### The pressure needed for a set density of SrZrCo2O6 (P4/mmm)

At which pressure does the density of SrZrCo2O6 (P4/mmm) reach 6.692 g/cm³, within 0.020 g/cm³? Answered by PBEsol calculations in GPAW 26.7.0. Settings other than 0, 3, 6, 9 and 12 GPa cannot be run.

Beginning at 0 GPa: 6.511 g/cm³.

Value too low. Because pressure raises the density, the search moves to 6 GPa. Result: 6.681 g/cm³.

This lies within tolerance. No further runs are needed.